## Finding the strain along [010] under uniaxial stress that gives Co2RhIr (Cm) a chosen density

Using PET-OMat-S in UPET, we look for the strain along [010] under uniaxial stress at which the density of Co2RhIr (Cm) equals 13.72 g/cm³ to within 0.02 g/cm³. Only the settings -2, -1, 0, +1 and +2 % can be computed, and the search is restricted to these values.

A first run at +1 % yields 13.53 g/cm³. The result so far is too low, and stretching a crystal usually lowers its density. On that basis the search continues with 0 %, which returns 13.62 g/cm³.

From the last two runs, a linear estimate gives about −1.1 %. At −1 %, the nearest available setting, the result is 13.72 g/cm³. The result lies within the tolerance, which completes the search after three runs.

For reference, every run is collected in the following table in the order it was carried out.

| strain (%) | density (g/cm³) |
|---|---|
| 1 | 13.53 |
| 0 | 13.62 |
| −1 | 13.72 |